The aim is to find, among 10 bismuth-doped crystals, a crystal whose substitution energy is 8.4 eV to within 0.3 eV. Candidates are calculated one after another using PBEsol in VASP.

The table below lists the distance to the site's neighbours of each candidate, taken from previous calculations.

| candidate | crystal structure | defect | mean distance to neighbours (Å) |
|---|---|---|---|
| Zr3SiO8 | Cmmm | Bi-doped, cell of 24 atoms | 2.227 |
| Zn2SeS | R3m | Bi-doped, cell of 32 atoms | 2.606 |
| Sb | R-3m | Bi-doped, cell of 32 atoms | 3.154 |
| NiCuAgSn | F-43m | Bi-doped, cell of 32 atoms | 2.746 |
| Sr2ZrTiO6 | I4/m | Bi-doped, cell of 40 atoms | 2.177 |
| SnS2 | I-42d | Bi-doped, cell of 30 atoms | 2.603 |
| Nb2CN | P-3m1 | Bi-doped, +2% biaxial strain in the (0001) plane, cell of 36 atoms | 2.416 |
| AuSb2 | Pa-3 | Bi-doped, cell of 24 atoms | 2.876 |
| Ge2Sb2Te5 | Cm | Bi-doped, cell of 36 atoms | 3.111 |
| Si4Ge | R-3m | Bi-doped, cell of 30 atoms | 2.644 |

For bismuth-doped crystals, previous results indicate that the substitution energy is mostly lower where the distance to the site's neighbours is larger. The choice of candidates is guided accordingly.

The search starts with Bi-doped Ge2Sb2Te5, and the result is −0.2 eV. The result is too low, so a crystal with a smaller distance to the site's neighbours is taken next: Bi-doped Zr3SiO8, with a distance to the site's neighbours of 2.227 Å. It gives 7.5 eV. Being too low, the last result points to a smaller distance to the site's neighbours. Bi-doped Sr2ZrTiO6, with 2.177 Å, is calculated next and gives 8.3 eV. Since the value is sufficiently close to the target of 8.4 eV, this is the crystal that was being looked for. The search required three runs.